The thickness of a film with (100) faces is sought at which the density of states near the Fermi level of VReSi4 (C2/m) comes to 0.545 states/eV per atom, within 0.040 states/eV per atom. The density of states near the Fermi level is calculated with PBE in GPAW. Restriction: the setting is limited to 3.9, 7.7, 11.6 and 15.4 Å.

Run 1 (15.4 Å): 0.448 states/eV per atom. Since the first run already sat at an end of the range and came out too low, every remaining candidate lies on one side of it. Next: 7.7 Å. Result: 0.688 states/eV per atom. Since the target falls between the results at 7.7 Å and 15.4 Å, the next run is at 11.6 Å, which lies between them. Result: 0.559 states/eV per atom. This is close enough to the target, and the search ends here after three runs.